# Search for the biaxial strain in the (0001) plane at which HfSe2 (CdI2 type) reaches a target mean nearest-neighbour distance

For HfSe2 (CdI2 type), the biaxial strain in the (0001) plane is varied until the mean nearest-neighbour distance comes within 0.001 Å of 2.678 Å, with each setting calculated in Quantum ESPRESSO at the rev-vdW-DF2 level. Runs are possible at the following settings only: -0.75, 0, +0.75 and +1.5 %.

Starting at +0.75 %, the first result is 2.676 Å.

The next setting is +1.5 %, since the value so far is too low and stretching a crystal usually moves its atoms apart. The run with +1.5 % returns 2.682 Å. Neither +0.75 % nor +1.5 % gives a result within the tolerance, although the target of 2.678 Å lies between their results and no setting exists between them. The nearest result is 2.676 Å, obtained for +0.75 %. By straight-line interpolation, the target would be reached at about +1.00 %.